A target volume per atom among crystals of three elements

Target: a volume per atom of 13.1 Å³, within 0.8 Å³. Candidates: 14 crystals of three elements. Each is calculated in turn with vdW-DF-cx in SIESTA.

For every candidate the mean atomic mass is known in advance:

| candidate | mean atomic mass (u) |
|---|---|
| LuScO3 (I4/mcm) | 53.6 |
| ZrPCl (P-4m2) | 52.5 |
| GaIn2Sb3 (Imm2) | 110.8 |
| SrMgF4 (P4/nmm) | 31.3 |
| NiCuSn8 (C222) | 107.2 |
| HfSi2O6 (C222) | 36.7 |
| Li2ZrO3 (C2/c) | 25.5 |
| In5AsP4 (R3m) | 77.3 |
| WPbSe4 (P2/m) | 117.8 |
| InAlSb2 (P-4m2) | 96.3 |
| CdHgS2 (Cm) | 94.3 |
| In3Ag5Au4 (P3m1) | 139.3 |
| Sc2SnTe4 (R-3m) | 102.7 |
| Pb2TeSe (R-3m) | 155.2 |

The choice is guided by earlier results for crystals of three elements: where the mean atomic mass is higher, the volume per atom is mostly larger as well.

Pb2TeSe comes first. Its volume per atom is 31.5 Å³.

Above the target. LuScO3 has a lower mean atomic mass, 53.6 u, and gives 13.1 Å³.

A match. Search finished after two runs.